We seek the strain along [001] under uniaxial stress at which the mean nearest-neighbour distance of AgPt3 (Cu3Au type) reaches 2.7983 Å within 0.0020 Å, using calculations with r2SCAN in VASP. Calculations are available only at -4.5, -3, -1.5 and 0 %.

At 0 %, the first run yields 2.8089 Å. -1.5 % is chosen next because the value is too high and stretching a crystal usually moves its atoms apart. It gives 2.7971 Å. The target of 2.7983 Å is thus met within tolerance, after two runs. An interpolation between the runs puts exactly 2.7983 Å at about -1.35 %.